The aim is to find the biaxial strain in the (0001) plane that gives Mg5In (P-62m) a volume per atom of 23.491 Å³, to within 0.030 Å³. Runs with PBE in SIESTA 5.4.2 settle the question. Runs are available only at the following settings: 0, +0.8, +1.6 and +2.4 %.

The first calculation is done at 0 % and comes out at 23.028 Å³. At this point the value is too low. We know that stretching a crystal usually gives it more volume. Following that, the next choice is +0.8 %, and the result is 23.241 Å³. A linear estimate from the last two runs points to about +1.74 %. The run is made at +1.6 %, the nearest available setting, and yields 23.472 Å³. That falls within the tolerance, which completes the search in three runs.